Out of 14 crystals of two elements, one is sought whose minimum optical phonon frequency equals 117.70 cm⁻¹ within 6.00 cm⁻¹. The minimum optical phonon frequency is computed candidate by candidate with LDA in the unnamed code.

Earlier calculations give the volume per atom of each candidate. The values are listed below.

```
candidate	structure	volume per atom (Å³)
Al2Ru	Fddd	13.387
Nb3Sb	Pm-3n	17.602
Cd2Au	I4/mcm	19.530
Al3Co	P4/mmm	13.512
SnSe2	Fd-3m	25.492
ZnAl	P4/mmm	15.230
Mo2C	Pbcn	12.006
GePb3	P2/m	26.939
In2O3	R-3c	12.376
WMo2	P-3m1	15.183
AlPt3	Cu3Au type	14.256
MoO2	rutile	10.569
NiCu	P4/mmm	10.395
RhTe2	CdI2 type	22.854
```

Among crystals of two elements, a larger volume per atom mostly goes with a smaller value of the minimum optical phonon frequency, according to earlier results. The search uses this relation.

1. The search starts with GePb3, which gives 21.91 cm⁻¹.
2. This result is too low. A crystal with a smaller volume per atom is taken next. This is Nb3Sb, with a volume per atom of 17.602 Å³, and it gives 114.48 cm⁻¹.

It meets the target of 117.70 cm⁻¹ within the tolerance. The search ends after two runs.